For NaAlO2 (R-3m), the share of Na replaced by Ag is sought at which the band gap equals 4.7 eV to within 0.2 eV. The calculations employ PBE0 and were run in the unnamed plane-wave code. All calculations start from structures that had previously been relaxed with PBEsol. The runs are restricted to 0, 33.3, 66.7 and 100 %, and no other settings are available.

The initial run was made at 66.7 % and produced 3.7 eV. To determine the direction of change, given that the value is too low, a second run was made at 33.3 %. It produced 4.6 eV. The result is within the tolerance, so no further runs are required.